Which of 12 crystals of three elements has a band gap of 1.44 eV, to within 0.10 eV? The band gap is calculated with PBE in FLEUR, one candidate at a time. Crystal structures were relaxed with r2SCAN before these calculations.

Below are the candidates and their already known mean atomic mass.

| candidate | structure | mean atomic mass (u) |
|---|---|---|
| Ta3W3C5 | Cm | 104.95 |
| NaAlAg3 | P6/mmm | 74.72 |
| AlWN2 | P3m1 | 59.71 |
| Sc5AlN6 | P2/m | 27.98 |
| Li2AgBi | F-43m | 82.68 |
| CaZrO3 | cubic perovskite | 35.86 |
| NaNbO3 | R3m | 32.78 |
| B2PN | P-4m2 | 16.65 |
| AlBiO3 | P6_3/mmc | 56.79 |
| PbZrO3 | cubic perovskite | 69.28 |
| MnTlF3 | cubic perovskite | 63.26 |
| SiGe4Sn | P3m1 | 72.89 |

For crystals of three elements, earlier results link a higher mean atomic mass with a smaller band gap in most cases. That trend steers the choice of candidate.

1. For Ta3W3C5, the first candidate, the band gap is 0.00 eV.
2. The result falls short. Choosing a lower mean atomic mass leads to NaAlAg3 (74.72 u), which gives 0.00 eV.
3. Since the value is too low, CaZrO3 is chosen for its lower mean atomic mass of 35.86 u. Its result is 3.34 eV.
4. A straight line through the last two results puts the target at a mean atomic mass of about 57.97 u. Of those left, AlBiO3 comes nearest (56.79 u) and gives 1.39 eV.

This is the crystal that was looked for, so the search ends here.